# Search among crystals that contain nitrogen for a given refractive index

Among 10 crystals that contain nitrogen, one with a refractive index of 2.7, within 0.1, is sought. The refractive index is obtained with LDA in Quantum ESPRESSO 7.5, one candidate per run. Before the present calculations, each structure was relaxed with PBE. Earlier calculations give the band gap for every candidate, as shown in the following table.

```
candidate          band gap (eV)
YScInN3 (P3m1)               1.1
GaN (zinc blende)            1.6
KNO3 (R3m)                   2.9
ScAl2InN4 (P3m1)             1.6
AlN (zinc blende)            3.2
Li2ZrN2 (P-3m1)              1.6
ScGaInN3 (P3m1)              1.4
Li2HfN2 (P-3m1)              1.8
AlGaInN3 (P3m1)              1.0
BN (zinc blende)             4.4
```

The candidates are crystals that contain nitrogen. For such crystals that contain nitrogen, earlier results link a larger band gap with a lower refractive index in most cases. The choice relies on this link. The first calculation, for KNO3, yields a refractive index of 1.5. The result is too low, so the next candidate has a smaller band gap: AlGaInN3, at 1.0 eV. It gives 2.9. On a linear estimate, the target corresponds to a band gap of about 1.3 eV. Among the candidates not yet tried, ScGaInN3 is closest with 1.4 eV. Its result is 3.2. Contrary to the expected trend, ScGaInN3 moved the value away from the target. The band gap is therefore not the only factor, and the search goes on. To bring the value down, Li2HfN2 is calculated next, with a larger band gap of 1.8 eV. It yields 2.7. The result matches the target of 2.7 within the tolerance, so this crystal is the one sought.